# Dependence of the mean nearest-neighbour distance of Si (diamond) on pressure

This section determines, by PBEsol calculations in VASP 6.6.1, the pressure for which the mean nearest-neighbour distance of Si (diamond) is 2.3245 Å, within 0.0030 Å. The setting can take only the values 0, 2, 4, 6 and 8 GPa, and no others are available for calculation.

The first run, at 6 GPa, gives 2.3094 Å. At this stage the result was too low. It is known that pressure usually brings the atoms closer together. Accordingly, the search moved to 2 GPa, where the calculated value was 2.3375 Å.

The straight line through the two most recent points crosses the target at about 3.9 GPa. A run at 4 GPa, the nearest available setting, gives 2.3229 Å. As this is within the tolerance of the target value, no further runs were made. The search required three runs.

The table below lists each run in the sequence in which it was performed.

| pressure (GPa) | mean nearest-neighbour distance (Å) |
|---|---|
| 6 | 2.3094 |
| 2 | 2.3375 |
| 4 | 2.3229 |